My question here is simple: what biaxial strain in the (001) plane brings the volume per atom of YAlGa2N4 (Pm) to 12.38 Å³, give or take 0.02 Å³? To find out, I ran PBEsol calculations in VASP. Only the following settings could be computed: -1.6, -0.8, 0, +0.8 and +1.6 %.

The first calculation, at 0 %, comes out at 12.56 Å³. So far the value was too high. It is well established that stretching a crystal usually gives it more volume, so the next setting to try was -1.6 %, and it gave 12.33 Å³. The target lies between the results at -1.6 % and 0 %, so I tried -0.8 %, which lies between them. It gives 12.45 Å³. In the end no setting did the job. -1.6 % and -0.8 % are neighbours in the range, and the target of 12.38 Å³ lies between their results, but neither lands within the tolerance. The closer of the two is -1.6 %, with 12.33 Å³. A straight line between them would reach the target at about -1.27 %.

For completeness, here are all the runs described above, in the order I made them.

```
strain (%)  volume per atom (Å³)
0                          12.56
-1.6                       12.33
-0.8                       12.45
```